### Setting the mean nearest-neighbour distance of InCuAgIr (Pmmm) through the choice of biaxial strain in the (001) plane

Task: find the biaxial strain in the (001) plane at which InCuAgIr (Pmmm) has a mean nearest-neighbour distance of 2.7368 Å ± 0.0040 Å, using r2SCAN in VASP. Only -2.25, -1.5, -0.75 and 0 % are available as settings for the runs.

The first run, at 0 %, gives 2.7468 Å. The current result is too high. Because stretching a crystal usually moves its atoms apart, the step goes to -1.5 %. It gives 2.7057 Å. Since the runs at -1.5 % and 0 % bracket the target, we try -0.75 % in between and get 2.7263 Å. The search ends without a match. -0.75 % and 0 % are adjacent settings whose results bracket 2.7368 Å, but neither is within the tolerance. Closest: 0 %, giving 2.7468 Å. A straight line between the two reaches the target near -0.37 %.